# Finding the biaxial strain in the (010) plane that gives Co2GeSeS2 (P2_1) a chosen density

Runs with PET-OMat-S in UPET are used to find the biaxial strain in the (010) plane that brings the density of Co2GeSeS2 (P2_1) to 6.07 g/cm³, within 0.02 g/cm³. The choice is limited to -2.4, -1.2, 0, +1.2 and +2.4 %, since runs are possible only there.

The first run, at 0 %, gives 6.30 g/cm³. +1.2 % comes next and gives 6.18 g/cm³. It was chosen because the value so far is too high and stretching a crystal usually lowers its density.

By a straight line through the last two points the target lies at about +2.3 %. The run at +2.4 %, nearest to it, gives 6.06 g/cm³. That is close enough to 6.07 g/cm³. The search needed three runs in all.